**Adjusting strain along [0001] under uniaxial stress to reach a chosen volume per atom in Li2NbBiO6 (R-3)**

Aim: find the strain along [0001] under uniaxial stress at which the volume per atom of Li2NbBiO6 (R-3) reaches 11.28 Å³, within 0.01 Å³. Calculations with PBEsol in VASP 6.6.1 answer this. The choice of setting is limited to -1.5, 0, +1.5 and +3 %.

Start at +3 %. The run gives 11.34 Å³.

Result so far: too high. From physics, stretching a crystal usually gives it more volume. The search therefore continues with +1.5 %, which gives 11.28 Å³. The result is close enough to the target. No further run is needed.